Finding the pressure that gives MgSnO2 (P4mm) a chosen density

For MgSnO2 (P4mm), we look for the pressure at which the density comes to 4.574 g/cm³, within 0.040 g/cm³. Each run is a calculation with PBE+D3(BJ) in VASP 6.6.1. Calculations are available only at the following settings: 0, 2, 4 and 6 GPa.

The first run, at 0 GPa, gives 4.249 g/cm³. The value so far is too low. Since pressure raises the density, the next setting should lie on the side this indicates, so we try 2 GPa. It gives 4.592 g/cm³. This is within the tolerance of the target, so the search ends here.